## Screening crystals that contain zinc by band gap

Target: a band gap of 3.637 eV, within 0.300 eV. The candidates are 14 crystals that contain zinc. Their band gap is calculated one by one with HSE06 in VASP. All structures had first been relaxed with PBEsol. The table below gives the known mean atomic mass of each candidate.

| candidate | structure | mean atomic mass (u) |
|---|---|---|
| Zn2Cd2GeSn3O12 | R3 | 48.8 |
| Mg2Zn3CdO6 | R3 | 37.8 |
| Zn2HgTeS2 | P3m1 | 87.2 |
| ZnSnN2 | P3m1 | 53.0 |
| ZnPb2SeS2 | I-4m2 | 103.8 |
| ZnSnBr6 | R-3 | 82.9 |
| ZnCu2GeSe4 | I-42m | 72.6 |
| Mg3ZnF8 | Immm | 24.2 |
| ZnSO4 | I-4 | 26.9 |
| ZnPd3 | Cmmm | 96.2 |
| La2MnZnO6 | R-3 | 49.4 |
| MgZnAl4S8 | F-43m | 32.4 |
| Sc2ZnSnO6 | P-6m2 | 37.0 |
| MgZnHgS3 | P3m1 | 64.4 |

Among crystals that contain zinc, a higher mean atomic mass mostly goes with a smaller band gap. Earlier results show this. The choice of candidate follows from it.

A first calculation for ZnSO4 gives 6.629 eV. The result is too high. Next comes MgZnHgS3, with a higher mean atomic mass of 64.4 u. Its value is 1.986 eV. The last two results suggest, on a straight line, a mean atomic mass of about 51.1 u. The nearest candidate still open is La2MnZnO6 (49.4 u). Its result is 3.274 eV. Drawn straight through the last two results, the line meets the target near 45.2 u in mean atomic mass. Zn2Cd2GeSn3O12 comes nearest of the rest, at 48.8 u. The value is 3.029 eV. The value for Zn2Cd2GeSn3O12 lies further off than before. Other things besides the mean atomic mass matter. The search proceeds. Since the value is too low, we look for a lower mean atomic mass. Mg2Zn3CdO6 has 37.8 u, and its result is 2.927 eV. For Mg2Zn3CdO6, the value went the wrong way. The rule of thumb failed here. The mean atomic mass alone does not decide. The search continues. With the value too low, the next candidate is MgZnAl4S8, with a lower mean atomic mass (32.4 u). It yields 3.465 eV. This is the crystal sought. The search is complete.